We search for the thickness of a film with (110) faces that brings the mean nearest-neighbour distance of Ni (fcc) to 2.4049 Å within 0.0030 Å, using MEAM in LAMMPS. We can run calculations only at 3.7, 7.3, 11 and 14.7 Å.

Starting at 7.3 Å, the result is 2.4369 Å. With the value too high and only one run done, we test 11 Å to find the direction. It returns 2.4527 Å. The direction is wrong. A run on the other side, at 3.7 Å, yields 2.4069 Å. This lies within the tolerance around the target of 2.4049 Å, so the search stops after three runs.